It is to be determined at which biaxial strain in the (001) plane the mean nearest-neighbour distance of ZrTiO4 (Pmma) reaches 1.962 Å, within 0.001 Å. This is answered by calculations with rigid-ion Morse in LAMMPS 22 Jul 2025. Runs are possible at the following settings only: -4.5, -3, -1.5 and 0 %.

The first run is made at 0 % and gives 1.988 Å. The next setting is −3 %, since the value so far is too high and stretching a crystal usually moves its atoms apart. The run with −3 % returns 1.978 Å. The direction of the last step was correct, but its size was too small. A further step to −4.5 % gives 1.962 Å. With this result inside the tolerance, the search is complete after three runs.